For Co (hcp), the mean nearest-neighbour distance is to be brought to 2.434 Å, within 0.001 Å, by choosing the thickness of a film with (10-10) faces. Calculations with PBE in Quantum ESPRESSO at different settings settle the question. Calculations are available only at 6.5, 8.6, 10.8 and 13 Å, so the answer has to be chosen from among these settings.

A first calculation at 8.6 Å yields 2.443 Å. Since the result is too high and a single point gives no direction, a second run at 10.8 Å is needed. It yields 2.449 Å. Since the last step made things worse, we move to 6.5 Å on the opposite side instead. The result is 2.435 Å. With this result inside the tolerance, the search is finished.